For SiC (P6_3mc), the in-plane stress is to be brought to -8.6 GPa within 2.0 GPa by choosing the biaxial strain in the (0001) plane. Runs use MEAM in LAMMPS. Calculations are limited to -3, -1.5, +1.5 and +3 %.

The first run, at -3 %, gives -18.3 GPa. -1.5 % is tried next because the value so far is too low and more stretching needs more tensile stress. The result is -9.5 GPa. That meets the target of -8.6 GPa within the tolerance, so no further runs are needed.